Adjusting biaxial strain in the (001) plane to reach a target mean nearest-neighbour distance for Ba2TiSnO6 (P4/mmm)

I want the biaxial strain in the (001) plane that brings the mean nearest-neighbour distance of Ba2TiSnO6 (P4/mmm) to 2.183 Å, within 0.001 Å, and I find it through r2SCAN calculations in VASP. Calculations can be run at 0, +0.8, +1.6 and +2.4 %, but not at values in between or beyond these.

At 0 %, the first calculation yields 2.176 Å. The value so far is too low. Since stretching a crystal usually moves its atoms apart, I moved to +1.6 %, which gave 2.189 Å.

A straight line through the last two runs reaches the target at about +0.86 %. The nearest available setting is +0.8 %, which gives 2.183 Å. That is within the tolerance, so the search stops here.

For reference, here are all the runs from this workflow in the order in which they were carried out.

<table>
<tr><th>strain (%)</th><th>mean nearest-neighbour distance (Å)</th></tr>
<tr><td>0</td><td>2.176</td></tr>
<tr><td>1.6</td><td>2.189</td></tr>
<tr><td>0.8</td><td>2.183</td></tr>
</table>